The aim is the biaxial strain in the (010) plane at which TaMo3S8 (Imm2) has a mean nearest-neighbour distance of 2.4235 Å, to within 0.0020 Å. Calculations use r2SCAN+D3(BJ) in VASP. The available settings are 0, +1.5, +3 and +4.5 %. No other setting can be run.

Starting at 0 %, the result is 2.4114 Å. It is known that stretching a crystal usually moves its atoms apart. Because the current value is too low, the next run used +3 % and obtained 2.4346 Å. By a straight line through the last two runs, the target lies at about +1.6 %. Taking the nearest setting, +1.5 %, the result is 2.4225 Å. That result is within the tolerance, and the search stops after three runs.